**Candidates for a given effective electron mass among crystals that contain gallium**

Among 12 crystals that contain gallium, a crystal with an effective electron mass of 0.140 mₑ, within 0.010 mₑ, is sought. Candidates are calculated one after the other with r2SCAN in VASP.

The minimum direct gap of each candidate, as known from earlier calculations, is listed in the following table.

| candidate | structure | minimum direct gap (eV) |
|---|---|---|
| ScGa5N6 | P-4m2 | 2.32 |
| YSc4GaN6 | P2/m | 0.72 |
| AlGaInSb3 | Cm | 0.67 |
| Al5GaP6 | P3m1 | 2.62 |
| Al3Ga2In3N8 | Pm | 1.55 |
| AlGaIn2N4 | Cm | 1.12 |
| Al3Ga2In2Sb7 | I-4m2 | 0.81 |
| GaIn4BP6 | Cm | 0.73 |
| YAlGa6N8 | C2/m | 0.68 |
| Ga3In2P5 | R3m | 1.21 |
| AlGa6Sb7 | Imm2 | 0.58 |
| YGaO3 | cubic perovskite | 3.99 |

Among crystals that contain gallium, a larger minimum direct gap has mostly been found together with a larger effective electron mass in earlier results. The choice of the next candidate is guided by this.

A first calculation was made for Al3Ga2In2Sb7, giving 0.059 mₑ.

The value is too low. The search moves to a larger minimum direct gap. For Al3Ga2In3N8, with 1.55 eV, the result is 0.193 mₑ.

Drawing a straight line through the last two results gives a minimum direct gap of about 1.26 eV for the target. Among those left, Ga3In2P5 (1.21 eV) is nearest, and it yielded 0.154 mₑ.

The linear estimate based on the last two results is a minimum direct gap of about 1.09 eV. Since AlGaIn2N4, with 1.12 eV, comes nearest among the remaining candidates, it was chosen, and 0.136 mₑ was found.

This is the crystal that was looked for, and no further candidates are examined. In total, four runs were required.